# Finding the strain along [1-100] under uniaxial stress that gives MoN (NiAs type) a chosen density

We vary the strain along [1-100] under uniaxial stress for MoN (NiAs type). The goal is a density of 9.088 g/cm³, within 0.010 g/cm³. The calculations use PBE in Quantum ESPRESSO 7.5. Settings in between cannot be run. The allowed settings are -4.5, -3, -1.5 and 0 %.

A first run at −3 % gives 9.234 g/cm³.

Our value is too high. It is known that stretching a crystal usually lowers its density. This points to 0 % as the next setting. With 0 %, the value is 9.091 g/cm³. This value is close enough to the target. No further runs are needed.